## Finding the pressure that gives ZrHfSe2O2 (Pmm2) its wanted volume per atom

For ZrHfSe2O2 (Pmm2), we search for the pressure that brings the volume per atom to 19.928 Å³, within 0.080 Å³. Each run uses MACE-MPA-0 in MACE. The available runs use 0, 2, 4, 6 and 8 GPa, and nothing lies in between.

A first run at 6 GPa returns 19.108 Å³.

So far the value is too low. We know that pressure lowers the volume per atom. This points to 4 GPa as the next setting, and it yields 19.492 Å³.

A linear estimate from the last two runs puts the target near 1.7 GPa. We run the nearest available setting, 2 GPa, and obtain 19.919 Å³.

That is close enough to the target of 19.928 Å³, and the search ends here.